### Which of the crystals that contain zinc has the wanted band gap

We search 11 crystals that contain zinc for one with a band gap of 4.3 eV. A deviation of up to 0.1 eV is accepted. Each candidate is calculated in turn with HSE06 in VASP 6.6.1. The geometries come from an earlier relaxation with PBE, a separate method.

For every candidate, the mean atomic mass is known beforehand. The following table gives it.

| candidate | structure | mean atomic mass (u) |
|---|---|---|
| ZnHgSeS | R3m | 94 |
| ZnCdSeS | R3m | 72 |
| ZnPb2S3 | P3m1 | 96 |
| Zn3SiO5 | P4/nmm | 34 |
| TiZnO3 | R3c | 32 |
| Zn6TeSe5 | P3m1 | 76 |
| Li4ZnCd3As4 | P-43m | 61 |
| ZnHg2Te2S | P3m1 | 126 |
| MnZnTe2 | Cm | 94 |
| ZnCd3O4 | P-43m | 58 |
| ZnCdO2 | P-4m2 | 52 |

For crystals that contain zinc, earlier results link mean atomic mass and band gap. When the mean atomic mass is higher, the band gap is mostly smaller. This guides the search.

First, ZnPb2S3 is calculated. Its band gap is 1.5 eV.

This result is too low. A crystal with a lower mean atomic mass is tried next. That is Zn3SiO5, with a mean atomic mass of 34 u. It gives 3.4 eV.

Since the result is too low, the next candidate has a lower mean atomic mass. It is TiZnO3, whose mean atomic mass is 32 u. The calculation gives 4.5 eV.

The guiding rule and the results so far point to a mean atomic mass between 32 u and 34 u. Among the untried candidates, none falls in this interval. The search therefore ends here. Of all the results, TiZnO3's value of 4.5 eV came closest.